The aim here is to find the share of As replaced by P at which the density of AlInBiAs (R3m) reaches 5.74 g/cm³ within 0.01 g/cm³, using PET-OMat-S+D3(BJ) calculations in UPET 0.3.1. Runs are available at 0, 33.3, 66.7 and 100 % and at no other settings, which means the setting in question can only be one of these.

The initial run is made at 66.7 % and gives 5.64 g/cm³. Being too low, this value calls for a second run to settle the direction, made at 33.3 % and giving 5.74 g/cm³. The result is within the tolerance of the target, which concludes the search.